Our task is to find, among 14 crystals that contain nickel, a crystal whose Fermi velocity is 1.979 ×10⁵ m/s, within 0.200 ×10⁵ m/s. Each candidate is calculated in turn with optB86b-vdW, using VASP 6.6.1. The crystal structures used here had been relaxed beforehand with PBE. For every candidate the mean atomic mass is known beforehand, and we list it below.

```
candidate          mean atomic mass (u)
Mg2NiAu (P4/mmm)                  76.07
FeNiPdPt (Pmmm)                  104.01
Al2CoNi (P4/mmm)                  42.90
AlNiCu2 (P2/m)                    53.19
FeNi2Pt (C2/m)                    92.08
MnNi2Pt (C2/m)                    91.85
Al2NiCu (P4/mmm)                  44.05
MnInNi2 (Heusler)                 71.79
CoNi2Pt (C2/m)                    92.85
AlNi (CsCl type)                  42.84
CoNiAs2 (P-3m1)                   66.87
VFeNiGe (F-43m)                   59.53
NiCu (R-3m)                       61.12
Ni2CuIr (Pmmm)                    93.29
```

A useful guide comes from earlier results for crystals that contain nickel. Those with a higher mean atomic mass mostly have a lower Fermi velocity, so we pick candidates with this in mind.

We begin with NiCu, for which the calculation gives 3.425 ×10⁵ m/s.

The value lies above the target. Moving to a higher mean atomic mass, we calculate Mg2NiAu, whose mean atomic mass is 76.07 u, and get 6.787 ×10⁵ m/s.

The result for Mg2NiAu moved away from the target, against the rule of thumb, so the mean atomic mass is not all that counts. We continue the search. Since we are above the target, we choose a crystal with a higher mean atomic mass. Ni2CuIr, at 93.29 u, gives 1.955 ×10⁵ m/s.

This is the crystal we were looking for, and the search ends here after three runs.